Using PBEsol in VASP, we work through 9 crystals that contain arsenic, one at a time, in search of an effective electron mass of 0.31 mₑ within 0.02 mₑ.

The following table shows the band gap of each candidate, taken from earlier calculations.

```
candidate             band gap (eV)
ZnCdSi2As4 (I-4)                0.8
Al6SbAs5 (P31m)                 1.3
Al3Ga5As4P4 (R3m)               0.9
Al4AsP3 (P6_3mc)                1.6
YAsO4 (I4_1/amd)                3.8
Al5Ga3In4As6P6 (P1)             0.6
AlAs (Pa-3)                     0.3
Ba2Ca3As2O2 (I4/mmm)            1.1
ZnAl4As4S (R3m)                 1.3
```

The choice follows a trend from earlier results for crystals that contain arsenic: where the band gap is larger, the effective electron mass is mostly larger as well.

We begin with ZnAl4As4S, which gives 0.16 mₑ. Since the result is too low, the next candidate has a larger band gap. We choose Al4AsP3 (1.6 eV) and obtain 0.31 mₑ. The result matches the target within the tolerance, which identifies this crystal as the one sought.